We're looking among 8 crystals that contain nitrogen for one with a band gap of 4.136 eV, to within 0.100 eV. We work through them one by one, using r2SCANh in VASP 6.6.1. For the structures, we started from ones relaxed with PBEsol. The table below gives the mean atomic mass for all candidates, known in advance.

```
candidate     structure  mean atomic mass (u)
ScAl2In3N6         P31m                    44
GaInN2             P3m1                    53
ScAl2N3            P3m1                    23
Si2N2O           Cmc2_1                    20
ScInN2             P3m1                    47
CsYCdN2            P222                    72
ScAl2InN4         P-42m                    34
Sc2Al2GaInN6         Cm                    34
```

Here's a helpful pattern: among crystals that contain nitrogen, the mean atomic mass and the band gap tend to move in opposite directions. A higher mean atomic mass mostly means a smaller band gap.

1. We begin with ScInN2 and get a band gap of 2.481 eV.
2. Since the result is below the target, we pick ScAl2InN4 with its lower mean atomic mass of 34 u. That gives 3.538 eV.
3. A straight line through the last two results puts the target at a mean atomic mass of about 27 u. The closest remaining candidate is ScAl2N3, at 23 u, and it gives 4.115 eV.

That's within the tolerance of the target, so we have found our crystal.